# Biaxial strain in the (100) plane needed to reach a target density in Ti2TaNb3N6 (Cm)

For Ti2TaNb3N6 (Cm), the question is which biaxial strain in the (100) plane gives a density of 8.456 g/cm³, within 0.030 g/cm³. Calculations with PET-OMat-S, run in UPET, are used to answer it. The runs were limited to -2.4, -1.2, 0, +1.2 and +2.4 %, and any answer has to be chosen from among these settings.

Run one is made at 0 %. It gives 8.335 g/cm³.
Because stretching a crystal usually lowers its density, a result that is too low tells us which side to search on. The next run uses −1.2 % and gives 8.476 g/cm³.
This is close enough to 8.456 g/cm³ to stop, after two runs in total.